To find the pressure giving CdTe (wurtzite) a mean nearest-neighbour distance of 2.775 Å (tolerance 0.005 Å), a series of r2SCAN calculations was carried out in GPAW 26.7.0. Runs can be carried out at 0, 1.5, 3, 4.5 and 6 GPa, and nowhere in between.

The initial calculation, at 0 GPa, returns 2.831 Å. At this stage the result is too high. It is known that pressure usually brings the atoms closer together, so the search moved to 3 GPa, which gave 2.772 Å. As this is within the tolerance around the target, the search ends.